Which of 11 crystals of four elements has an effective electron mass of 1.2 mₑ, within 0.1 mₑ? The effective electron mass is calculated one candidate at a time with r2SCAN in VASP 6.6.1.

Earlier calculations provide the band gap for all candidates. They are listed here.

| candidate | band gap (eV) |
|---|---|
| SrAlSnH (P3m1) | 0.86 |
| MgSn2TeO6 (Fm-3m) | 2.64 |
| AlGaIn3As5 (R3m) | 0.32 |
| Al3GaPN3 (Pm) | 0.83 |
| LaTaPb2O6 (P4/mmm) | 0.34 |
| TaNb2VO10 (Amm2) | 2.22 |
| LaGaAu2O4 (C2/m) | 1.33 |
| Sc2AlInN4 (Pmm2) | 1.61 |
| LaMnAsO (P4/nmm) | 1.01 |
| NaPCO (R3m) | 2.80 |
| Rb2NaInF6 (Fm-3m) | 6.43 |

For crystals of four elements, a larger band gap mostly goes with a larger effective electron mass. The choice of candidate follows this.

LaGaAu2O4 is calculated first. The effective electron mass is 0.3 mₑ. This is too low. A crystal with a larger band gap is next: TaNb2VO10, with 2.22 eV. It gives 1.2 mₑ. This crystal is the one that was looked for.